We look among 16 crystals that contain antimony for an estimated Vickers hardness of 5.3 GPa, within 0.1 GPa. The estimated Vickers hardness is computed for a single candidate at a time, using PBE in GPAW. Earlier calculations give the bulk modulus of each candidate. The table lists them.

| candidate | bulk modulus (GPa) |
|---|---|
| AlGaInSb3 (Imm2) | 42.8 |
| Al2SbAs (P3m1) | 56.4 |
| InAlSb2 (R3m) | 43.4 |
| Al2In2SbAsP2 (Pmm2) | 58.3 |
| AlGa2Sb2As (Imm2) | 51.5 |
| Al4SbAs3 (P-43m) | 61.9 |
| AlGaIn2Sb4 (P-4m2) | 41.9 |
| Al2GaSb2As (I-4m2) | 53.5 |
| B3SbAs2 (Imm2) | 118.8 |
| Al3SbAs2 (I-4m2) | 60.4 |
| Al3SbAs2 (Imm2) | 60.5 |
| In3Sb2P (I-4m2) | 43.6 |
| In4SbP3 (Amm2) | 50.6 |
| Al2InSbAs2 (I-4m2) | 54.5 |
| Al2SbP (P-4m2) | 62.6 |
| In3SbAsP (Imm2) | 45.9 |

A rule of thumb guides the next pick. In earlier results for crystals that contain antimony, those with a higher bulk modulus mostly have a higher estimated Vickers hardness.

First up is AlGaIn2Sb4, with an estimated Vickers hardness of 3.5 GPa. That is too low. So the next crystal should have a higher bulk modulus. We pick Al2GaSb2As, with 53.5 GPa. It gives 4.8 GPa. Draw a straight line through the last two points. It reaches the target at a bulk modulus of roughly 58.0 GPa. Al2In2SbAsP2, at 58.3 GPa, is the closest match left. It gives 4.8 GPa. The result is below the target. We turn to a crystal with a higher bulk modulus: Al4SbAs3, at 61.9 GPa. Its result is 5.5 GPa. That is too high. So the next crystal should have a lower bulk modulus. We pick Al3SbAs2 (Imm2), with 60.5 GPa. It gives 5.4 GPa. The result is within the tolerance of the target value. This crystal is the answer.